Finding the strain along [110] under uniaxial stress that gives MgCu4Sn (F-43m) a target volume per atom

At which strain along [110] under uniaxial stress does the volume per atom of MgCu4Sn (F-43m) reach 14.061 Å³, within 0.007 Å³? Calculations with PET-OMAD-S in UPET answer this. Calculations are available only at the following settings: -0.75, 0, +0.75 and +1.5 %.

The first run, at -0.75 %, gives 14.013 Å³. The value so far is too low. Since stretching a crystal usually gives it more volume, the next run moves to +0.75 %, which gives 14.106 Å³. From the last two runs, a linear estimate gives about +0.02 %. The closest available setting, 0 %, yields 14.059 Å³. The result is close enough to the target of 14.061 Å³, and the search stops here.